# Crystals that contain titanium screened for a given density of states near the Fermi level

Among 13 crystals that contain titanium, one with a density of states near the Fermi level of 0.31 states/eV per atom ± 0.03 states/eV per atom is to be found. PBE calculations in VASP are made for one candidate at a time. For reference, volume per atom is listed below for all candidates, taken from calculations made earlier.

| candidate | volume per atom (Å³) |
|---|---|
| Hf2TiCN2 (P3m1) | 11.3 |
| Hf2Ti2WN5 (Imm2) | 10.6 |
| TiTa2W3 (P2/m) | 16.8 |
| TiZnNi2 (Pmmm) | 12.9 |
| LuYTi2O6 (P4/mmm) | 11.6 |
| Ti3WSi4 (Pmm2) | 14.9 |
| TiCoCuPd (P4mm) | 13.4 |
| TiAl3Co2 (P-3m1) | 13.8 |
| TiWO4 (Imm2) | 18.3 |
| YTiSO6 (P312) | 11.4 |
| SrHfTi2O6 (R32) | 11.9 |
| TiMo2 (Fmmm) | 15.9 |
| TiCoPtRu (Pmmm) | 13.7 |

For crystals that contain titanium, earlier results indicate that the density of states near the Fermi level is mostly higher when the volume per atom is larger. This trend was applied when selecting candidates.

For LuYTi2O6, the first candidate, a density of states near the Fermi level of 0.38 states/eV per atom is calculated.

Too high a value is found, so the search moves to a smaller volume per atom. For Hf2TiCN2, with 11.3 Å³, 0.31 states/eV per atom is obtained.

The search is complete at this point. The crystal sought is this one, found after two runs.